Calculations with PET-OMAD-S in UPET 0.3.1, done one candidate at a time, are used to find which of 11 crystals of space group P-4m2 has a maximum zone-centre phonon frequency without LO shift of 514.03 cm⁻¹ within 10.00 cm⁻¹. Known values of the volume per atom from earlier calculations are collected for all candidates here.

```
candidate,volume per atom (Å³)
SiPbC2,13.76
MgZnO2,11.87
Al4AsP3,21.04
Al6BiSb5,29.59
Al3InAs4,24.13
Zr2Al3Sn3,19.92
YInAs2N4,12.87
Ga4AsP3,20.72
In4AsP3,26.09
Ga2PN,15.35
Sb2AsP,28.42
```

In earlier results for crystals of space group P-4m2, crystals whose volume per atom is larger mostly had a lower maximum zone-centre phonon frequency without LO shift. The search follows this rule within the family.

The search opens with Al3InAs4, whose maximum zone-centre phonon frequency without LO shift comes out as 370.02 cm⁻¹.

Since the result falls short of the target, Zr2Al3Sn3 follows, its volume per atom being smaller at 19.92 Å³. The result is 264.55 cm⁻¹.

The result for Zr2Al3Sn3 moved away from the target, against the rule of thumb, so the volume per atom is not all that counts. Since the result falls short of the target, MgZnO2 follows, its volume per atom being smaller at 11.87 Å³. The result is 530.17 cm⁻¹.

From a linear estimate the target lies near a volume per atom of 12.36 Å³. Among the candidates left, YInAs2N4 at 12.87 Å³ is closest. It returns 581.40 cm⁻¹.

Contrary to the rule of thumb, YInAs2N4 lands further from the target. Other factors besides volume per atom play a part. Since the result exceeds the target, Ga2PN follows, its volume per atom being larger at 15.35 Å³. The result is 511.04 cm⁻¹.

The search ends here, since this crystal meets the target of 514.03 cm⁻¹.